**Transverse strain of Ta3Nb3Ge2 (R32) as a function of strain along [0001] under uniaxial stress: locating a target value**

Using UPET with PET-OMAD-S, a series of runs is made to locate the strain along [0001] under uniaxial stress at which the transverse strain of Ta3Nb3Ge2 (R32) matches -0.27 % to within 0.05 %. Calculations can be run only at the following settings: -1.5, -0.75, +0.75 and +1.5 %.

The search begins at -0.75 %, where the value is 0.26 %.

It is known that a crystal that is stretched in one direction usually shrinks across it. With the present value too high, the search therefore moves to +1.5 %, which returns -0.51 %.

A straight line through the last two runs reaches the target at about +0.80 %. The nearest available setting is +0.75 %, which gives -0.26 %.

This is within tolerance of the target, so the search ends here.